# Looking through single layers for a target electron affinity

Using revTPSS in VASP, we search 10 single layers for one with an electron affinity of 4.34 eV, allowing a deviation of 0.20 eV. Candidates are calculated one at a time. The crystal structures were relaxed beforehand with r2SCAN+D3(BJ), a different method from the one used for these calculations. The table below collects the band gap of the candidates, taken from earlier calculations.

```
candidate  band gap (eV)
ZrSn3Se8             0.3
FeSn2C6N6            3.9
As2Se3               0.7
Mg2H2O3              3.0
BiI3                 2.7
ZrSn3S8              0.9
WS2                  1.9
Zr2Se3S              0.6
AuBr                 2.2
In2TeSe              1.6
```

In earlier results for single layers, the band gap and the electron affinity mostly move in opposite directions, so a larger band gap points to a smaller electron affinity. This guides the choice. The first candidate is In2TeSe, with an electron affinity of 3.71 eV. The value falls short of the target, so we go to a smaller band gap. For As2Se3 (band gap 0.7 eV), the result is 4.37 eV. This result meets the tolerance, so this crystal is the one we wanted.